Finding the biaxial strain in the (10-10) plane at which MgZnCd2O4 (P3m1) reaches a target in-plane stress

At what biaxial strain in the (10-10) plane is the in-plane stress of MgZnCd2O4 (P3m1) 1.80 GPa, to within 0.30 GPa? We find out with PBEsol calculations in Quantum ESPRESSO. Runs are possible only at -2.4, -1.2, +1.2 and +2.4 %.

A run at +2.4 % opens the search with 3.47 GPa. The current result is too high. It is known that more stretching needs more tensile stress. This points to +1.2 %, which gives 1.77 GPa.

This meets the target of 1.80 GPa within the tolerance, and the search stops. By interpolation between the runs, exactly 1.80 GPa would lie near +1.22 %.